The aim of this experiment is to find the strain along [010] under uniaxial stress at which ZnSnAsP (Pmm2) has a volume per atom of 24.77 Å³, with a tolerance of 0.02 Å³. The runs use rev-vdW-DF2 in CP2K 2026.2. The possible settings for a run are limited to -1, -0.5, 0, +0.5 and +1 %, so the answer has to be found among these values.

The first run, at -0.5 %, gives 24.82 Å³. So far the result is too high. It is known that stretching a crystal usually gives it more volume. The search therefore continues with -1 %, and the calculation returns 24.74 Å³. No available setting meets the target. The neighbouring settings -1 % and -0.5 % give results on either side of 24.77 Å³, yet both fall outside the tolerance. Of the two, -1 % comes closest at 24.74 Å³, and linear interpolation places the target at about -0.81 %.